We search for the strain along [001] under uniaxial stress that gives HfZnCu2Se4 (I-4) a minimum direct gap of 1.42 eV within 0.01 eV. The minimum direct gap is calculated with WC in GPAW. The crystal structures had been relaxed beforehand with a different method, PBEsol. Only the settings -2, -1, 0, +1 and +2 % are available for calculation.

Run 1 is at 0 % and gives 1.33 eV. The result is below the target. A second run at +1 % is needed to find the direction. It gives 1.28 eV. From a straight line through the last two results, the target lies at about -1.8 %. The next run is at -2 % and gives 1.43 eV. The target is met within the tolerance. The search ends with this run.

The table below summarizes the runs described above in their original sequence.

```
strain (%),minimum direct gap (eV)
0,1.33
1,1.28
-2,1.43
```